Using VASP with PBEsol, we search for the biaxial strain in the (001) plane giving Hf8C3N3 (C2/m) a mean nearest-neighbour distance of 2.227 Å, within 0.001 Å. Any run has to use one of -2, -1, 0, +1 and +2 %.

First, at 0 %: 2.223 Å.

It is known that stretching a crystal usually moves its atoms apart. As the current value is too low, the search moves to +1 % and obtains 2.227 Å. The search ends at +1 % with 2.227 Å, after two runs.